Finding the right substitution energy among silicon-doped crystals

We look for a substitution energy of 0.666 eV, within 0.100 eV, among 13 silicon-doped crystals. The substitution energy is calculated with r2SCAN in VASP, one candidate at a time. Earlier calculations give the change in volume per atom of each candidate. Here they are.

| candidate | crystal structure | defect | change in volume (%) |
|---|---|---|---|
| Al2CuRu | P4/mmm | Si-doped, cell of 32 atoms | −0.4 |
| AlAg | Pm | Si-doped, cell of 32 atoms | −0.2 |
| ZnCu2GeS4 | I-4 | Si-doped, cell of 32 atoms | −0.8 |
| SrAl2GaAs | P3m1 | Si-doped, cell of 30 atoms | −0.6 |
| AlBSb2 | R3m | Si-doped, cell of 28 atoms | 3.0 |
| NbAsO5 | P4/nmm | Si-doped, cell of 28 atoms | −1.4 |
| Na3P | P6_3/mmc | Si-doped, cell of 24 atoms | 2.8 |
| Ga3AlAs4 | P3m1 | Si-doped, cell of 32 atoms | −0.3 |
| GaInTe2 | I4/mcm | Si-doped, cell of 32 atoms | 0.5 |
| AlIn2SbAs2 | P3m1 | Si-doped, cell of 24 atoms | 0.2 |
| GaAl3N4 | Cm | Si-doped, cell of 32 atoms | −0.2 |
| YSc3InN5 | R3m | Si-doped, cell of 30 atoms | 4.6 |
| AlRu2Mo | Heusler | Si-doped, cell of 32 atoms | −0.2 |

We can lean on earlier results for silicon-doped crystals. In those, crystals with a larger change in volume per atom mostly had a higher substitution energy. The choice follows this trend.

The first candidate is Si-doped GaInTe2. Its substitution energy comes out as 1.295 eV. Too high. The next candidate should have a smaller change in volume per atom. We choose Si-doped AlAg, whose change in volume per atom is −0.2 %, and get 0.782 eV. The linear estimate from the last two results is a change in volume per atom of about −0.4 %. Si-doped Al2CuRu, at −0.4 %, is the nearest one left. Its result is 0.723 eV. It meets the target within the tolerance. We have found our crystal.